# Finding the share of Sc replaced by Zr that gives Sc6GaTe2 (P-62m) a chosen transverse speed of sound

We want the transverse speed of sound of Sc6GaTe2 (P-62m) at 2.740 km/s, within 0.003 km/s. Calculations with PET-OMat-S in UPET tell us which share of Sc replaced by Zr achieves this. The answer has to come from a fixed set of settings, because runs are possible only at 16.7, 66.7, 83.3 and 100 %.

We begin at 100 %, which gives 2.523 km/s. Our first choice is the setting at one end of the range, and the result is too low. Only one side is left to search. We continue with 66.7 %, which gives 2.731 km/s. The last step goes the right way but not far enough, so we move on to 16.7 %. It gives 2.748 km/s. No available setting meets the tolerance. The target of 2.740 km/s falls between 16.7 % and 66.7 %, of which 16.7 % comes closer with 2.748 km/s. Interpolating linearly between them, we expect the target at roughly 40 %.